## Dependence of the minimum direct gap of Ga2SeS (P3m1) on number of layers

The question addressed here is at which number of layers the minimum direct gap of Ga2SeS (P3m1) reaches 1.07 eV, within 0.06 eV. It is answered by PBE+D3(BJ) calculations in GPAW. The set of settings at which runs are possible is limited to 1, 2, 3 and 4 layers.

The search begins at 2 layers, where the value is 1.72 eV. As the result is too high and its dependence on the setting is not yet known, a second run follows at 3 layers, which yields 1.38 eV. The change was in the right direction but insufficient, so the next run is made further on, at 4 layers. It yields 1.11 eV. This value meets the target of 1.07 eV within the tolerance, and no further run is needed.